Finding a crystal with a given maximum zone-centre phonon frequency without LO shift among crystals of space group Cmmm

The question is which of 8 crystals of space group Cmmm has a maximum zone-centre phonon frequency without LO shift of 374 cm⁻¹. A tolerance of 4 cm⁻¹ is allowed. Each candidate is calculated one at a time with PET-OMat-S+D3(BJ) in UPET 0.3.1. Below, each candidate appears with its known mean atomic mass.

```json
[
  {"candidate": "GeSnO4", "mean atomic mass (u)": 42.6},
  {"candidate": "SiGeO4", "mean atomic mass (u)": 27.5},
  {"candidate": "ZrSiO4", "mean atomic mass (u)": 30.6},
  {"candidate": "SnSiO4", "mean atomic mass (u)": 35.1},
  {"candidate": "HfSnO4", "mean atomic mass (u)": 60.2},
  {"candidate": "TaSbCl8", "mean atomic mass (u)": 58.6},
  {"candidate": "TiSiO4", "mean atomic mass (u)": 23.3},
  {"candidate": "HfSiO4", "mean atomic mass (u)": 45.1}
]
```

Among crystals of space group Cmmm, a higher mean atomic mass mostly goes with a lower maximum zone-centre phonon frequency without LO shift. Earlier results show this. We use it to pick the next candidate.

We start with TiSiO4. The result is 851 cm⁻¹.

Too high. The next candidate needs a higher mean atomic mass. We take TaSbCl8, at 58.6 u. The result is 377 cm⁻¹.

This crystal meets the target of 374 cm⁻¹. The search stops here.